This example shows how to search for the strain along [001] under uniaxial stress that brings the uniaxial stress of ReW3S8 (Pmm2) to 4.55 GPa, within 0.50 GPa. Each run is an r2SCAN+D3(BJ)-ATM calculation in the unnamed code. Runs are possible at -2.4, -1.2, +1.2 and +2.4 %, and at no other settings in between or beyond these.

We begin at −1.2 %, which gives −2.40 GPa.

So far the value is too low. Since more stretching needs more tensile stress, the next setting to try is +2.4 %, which gives 4.44 GPa.

The result is close enough to the target value of 4.55 GPa, so no further runs are needed.